## Maximum zone-centre phonon frequency without LO shift of SiGe (Pmma) as a function of biaxial strain in the (100) plane

This record follows a search for the biaxial strain in the (100) plane that brings the maximum zone-centre phonon frequency without LO shift of SiGe (Pmma) to 489 cm⁻¹, within 1 cm⁻¹. All runs used PBEsol in Quantum ESPRESSO. Keep in mind that runs exist for -3, -2, -1 and 0 % only.

Starting at 0 %, we obtain 481 cm⁻¹. With the first run at the edge of the range and its value too low, there is just one direction left. We continue with −2 % and obtain 492 cm⁻¹. A straight line through the two latest points meets the target at roughly −1.5 %, so the next run is at the nearest available setting, −1 %. It yields 487 cm⁻¹. The search ends without a match. Between −2 % and −1 % the result crosses 489 cm⁻¹, yet both miss the tolerance. −1 % comes closest, giving 487 cm⁻¹. By linear interpolation, the target would be reached near −1.4 %.